**Tuning the density of states near the Fermi level of PtRu3 (Imm2) by biaxial strain in the (001) plane**

The aim was to find the biaxial strain in the (001) plane at which the density of states near the Fermi level of PtRu3 (Imm2) reached 1.173 states/eV per atom, within 0.004 states/eV per atom. This was done with PBEsol calculations in Elk 10.4.9. Prior to these calculations, r2SCAN had been used to relax the crystal structures. Runs could be performed only at 0, +0.75, +1.5 and +2.25 %.

A first run was made at 0 % and gave 1.089 states/eV per atom. At the outermost setting the value was too low. This left the settings on one side only, and of these +0.75 % was taken next. It gave 1.115 states/eV per atom. Drawing a straight line through the last two results placed the target near +2.42 %. The closest setting available was +2.25 %, and it gave 1.175 states/eV per atom. The search was therefore finished, having reached 1.173 states/eV per atom within the tolerance.